The aim is to find a crystal among 9 crystals that contain chlorine whose band gap is 4.641 eV, accurate to 0.200 eV. Candidates are run one at a time with LDA (VWN) in FLEUR MaX-R8.1. Before these calculations, all structures had been relaxed using PBEsol.

For every candidate, the mean atomic mass is known in advance and is listed below.

| candidate | mean atomic mass (u) |
|---|---|
| Cs2AgBiCl6 (Fm-3m) | 80 |
| Cs2LiGaCl6 (Fm-3m) | 56 |
| SrCl2 (fluorite) | 53 |
| CaCl2 (fluorite) | 37 |
| RbCl (CsCl type) | 60 |
| In4I2BrCl (Cm) | 104 |
| CdSn2Cl6 (P-31m) | 63 |
| ZrTaCl6 (Fm-3m) | 61 |
| Cs2GaAgCl6 (Fm-3m) | 66 |

Among crystals that contain chlorine, a higher mean atomic mass has mostly gone with a smaller band gap in earlier results. We use this to choose the next candidate.

Starting with Cs2LiGaCl6, the result is 2.374 eV.

This is below the target, so we move to a crystal with a lower mean atomic mass, namely CaCl2 (37 u), which gives 4.515 eV.

This is the crystal in question, found after two runs.